# How the thickness of a hydrogen-capped film with (001) faces sets the minimum direct gap of Si2Ge (C2/c)

Our aim is a minimum direct gap of 0.68 eV for Si2Ge (C2/c), within 0.03 eV, by choosing the thickness of a hydrogen-capped film with (001) faces. We find the right setting through PBE calculations done with GPAW 26.7.0. For this question, results are available only for 6.5, 9.7, 12.9 and 16.2 Å.

The first run, at 6.5 Å, gives 1.22 eV. Too high at the first, end-of-range setting. That leaves settings on one side only. The next, 12.9 Å, gives 0.76 eV.

We moved in the right direction but did not go far enough. The next run is at 16.2 Å, further on, and gives 0.68 eV. That lies close enough to the target of 0.68 eV, and the search is complete after three runs.